Screening crystals that contain lutetium by Debye temperature

Question: which of 11 crystals that contain lutetium has a Debye temperature of 273.1 K, within 8.0 K? The Debye temperature is calculated with PBEsol in GPAW 26.7.0, one candidate at a time.

The table lists the known mean atomic mass of each candidate.

```
candidate	structure	mean atomic mass (u)
LuGa3	Cu3Au type	96.03
Lu2VPO8	I-4m2	46.65
LuNbO4	I4_1/amd	55.31
Lu2MgAl	Heusler	100.31
LuMg3Sc2	P-3m1	56.30
LuTi3H8	Pm-3m	27.22
KLuF4	R-3m	48.34
Lu2Si2O7	Fd-3m	47.10
RbLuF4	R-3m	56.07
Lu2Zr2O7	Fd-3m	58.58
LuY2ScO6	P-6m2	49.37
```

Guide: among crystals that contain lutetium, earlier results link a higher mean atomic mass with a lower Debye temperature in most cases.

The search starts with LuY2ScO6, which gives 471.5 K.

The value exceeds the target, so the choice moves to a higher mean atomic mass. LuGa3 (96.03 u) gives 286.1 K.

A straight line through the last two results puts the target at a mean atomic mass of about 99.30 u. Of those left, Lu2MgAl (100.31 u) is nearest and gives 270.4 K.

This is the crystal sought, and the search stops here after three runs.